Which share of Br replaced by I gives LiBr (rock salt) the Debye temperature I want

At which share of Br replaced by I does the Debye temperature of LiBr (rock salt) reach 241 K, within 3 K? I answered this with LAK calculations in VASP 6.6.1. Runs are possible at 0, 25, 50 and 75 % and at no other settings.

I began with 0 % and got 272 K. The next run uses 50 % and gives 221 K. I chose it because the first run, made at the extreme setting, gave a result that was too high, so only settings on one side were left.

From a linear estimate over the last two runs, the target should be near 30 %. The nearest setting I can use is 25 %: 242 K. That is within the tolerance, so the search ends here.